This section follows a search for the biaxial strain in the (001) plane at which the strain normal to the plane of Al4Sb3As (I-42m) equals −1.716 % within 0.300 %, using PET-OMAD-S in UPET. The calculations can only be run at the following settings: -2.4, -1.2, +1.2 and +2.4 %.

The search begins at −1.2 %, where the value is 1.196 %.

As a crystal that is stretched in a plane usually gets thinner across it, and the present value is too high, the search moves towards +1.2 %. With this setting we obtain −1.206 %.

We continue in the same direction to +2.4 %, since the last step did not go far enough, and obtain −2.464 %.

At this point the target of −1.716 % is bracketed by the neighbouring settings +1.2 % and +2.4 %, yet both results still miss the tolerance. The closest result belongs to +1.2 %, namely −1.206 %. If we join the two results by a straight line, it crosses the target at about +1.7 %.